# Which pressure yields the wanted mean nearest-neighbour distance in AlCuPt (Imma)

At what pressure does the mean nearest-neighbour distance of AlCuPt (Imma) reach 2.508 Å, within 0.002 Å? Calculations with PET-OMat-S in UPET answer this. The available settings are 0, 2.5, 5 and 10 GPa. No others can be computed.

The first run, at 0 GPa, gives 2.523 Å. The value so far is too high. Since pressure usually brings the atoms closer together, the next setting is 5 GPa. It gives 2.502 Å.

A linear estimate from the last two points gives about 3.6 GPa. We run the closest available setting, 2.5 GPa, and get 2.512 Å. The search ends without a match. The target, 2.508 Å, lies between the results for 2.5 GPa and 5 GPa, and both miss the tolerance. Closest: 2.5 GPa, giving 2.512 Å. Linear interpolation puts the target near 3.5 GPa.